### Which of the crystals of three elements reaches the wanted maximum zone-centre phonon frequency without LO shift

The question here is which of 12 crystals of three elements has a maximum zone-centre phonon frequency without LO shift of 490.79 cm⁻¹, within 20.00 cm⁻¹. The maximum zone-centre phonon frequency without LO shift was calculated with AM05 in SIESTA, for one candidate at a time. From earlier calculations, the volume per atom of each candidate is known. We list these values here.

| candidate | volume per atom (Å³) |
|---|---|
| InB3P4 (P-43m) | 14.8 |
| Sc2AlN3 (P-3m1) | 10.2 |
| HfPtGe (half-Heusler) | 19.0 |
| Al2SbP (P-4m2) | 24.9 |
| NbAlCo2 (P4/mmm) | 12.5 |
| K6SeC (R-3m) | 41.6 |
| BaCd2S3 (Cmmm) | 27.2 |
| KMgSb (P4/nmm) | 31.9 |
| Cd2TeSe (R3m) | 31.7 |
| Li6SeC (R-3m) | 12.2 |
| TaNbC2 (P4/mmm) | 10.9 |
| Na3AgO2 (R-3m) | 19.8 |

In earlier results for crystals of three elements, the volume per atom and the maximum zone-centre phonon frequency without LO shift mostly move in opposite directions, so that a larger volume per atom goes with a lower maximum zone-centre phonon frequency without LO shift. We use this to pick candidates.

A first calculation for InB3P4 gives 656.69 cm⁻¹. The value lies above the target. A crystal with a larger volume per atom is therefore next: Al2SbP, whose volume per atom is 24.9 Å³. It gives 388.09 cm⁻¹. From the last two results, a straight line suggests a volume per atom of about 21.0 Å³. The nearest candidate still available is Na3AgO2, with 19.8 Å³, and its result is 496.01 cm⁻¹. This crystal therefore meets the requirement, and no further candidates need to be calculated.